I am searching for the pressure that brings the lattice parameter b of BN (Fmm2) to 5.92 Å, within 0.05 Å. Each run is a GFN1-xTB calculation in tblite. I can only run the calculations at 0, 1, 2 and 4 GPa.

I started at 0 GPa and got 6.84 Å. The current value is too high, and pressure usually shortens the lattice parameters. That points me to 2 GPa, which came out at 6.21 Å.

The last step went the right way but not far enough, so I went further, to 4 GPa. It gives 5.93 Å. Close enough to 5.92 Å. Search done.